This search concerns SnO2 (rutile). We want its maximum zone-centre phonon frequency without LO shift to come to 743.1 cm⁻¹, within 2.0 cm⁻¹, by choosing the biaxial strain in the (001) plane. Each setting is calculated with PET-MAD-S 1.6 in UPET. Only a fixed set of settings is available. These are 0, +1, +2 and +3 %.

We begin with 0 %. This gives 759.7 cm⁻¹.

The first run was made at an extreme setting. Its result was too high. That leaves only the settings on one side. The next choice is +2 %, which gives 725.0 cm⁻¹.

The last two runs give a linear estimate of about +1.0 %. The nearest available setting is +1 %. There we get 741.8 cm⁻¹.

The value lies within the tolerance. We stop after three runs.